An ionisation energy of 4.38 eV, within 0.10 eV, is to be found among 13 films with (100) faces. Calculations with PBE+D3 in CP2K 2026.2 are carried out for one candidate at a time. The geometries had been obtained in advance by relaxation with PBE.

From earlier calculations, the band gap is known for each of the candidates. The table below gives these values.

```
candidate       crystal structure    film  band gap (eV)
GeO2(100)                    Pbcn   4.4 Å          2.048
CsLiBr2(100)               P4/nmm  10.5 Å          4.181
CuAgAs2S2(100)             Pmn2_1   5.8 Å          1.053
Mg3Zn2O5(100)                C2/m   8.7 Å          0.000
MgSnO2(100)                P4/nmm   6.2 Å          1.795
CuBiSeO(100)               P4/nmm   7.9 Å          0.486
MgZnO2(100)                Pmn2_1   5.0 Å          2.166
InHO2(100)                 Pmn2_1  13.3 Å          1.510
SnSiO4(100)               P-42_1m   4.5 Å          2.601
SnO2(100)                    I4/m  10.8 Å          0.618
CaH2(100)                    Pnma  14.8 Å          3.206
Na2BiSbO4(100)                 C2   5.9 Å          2.070
SnCO4(100)                    I-4   7.3 Å          2.336
```

Earlier results for films with (100) faces show that those with a larger band gap mostly have a higher ionisation energy. This is used to guide the choice of candidates. The search begins with SnSiO4(100), and its ionisation energy is found to be 8.06 eV. The value is too high. The next candidate is therefore CuBiSeO(100), whose band gap is smaller, at 0.486 eV, and for which 4.34 eV is obtained. Since this value lies within the tolerance, the crystal is identified as the one that was sought, two runs having been made in all.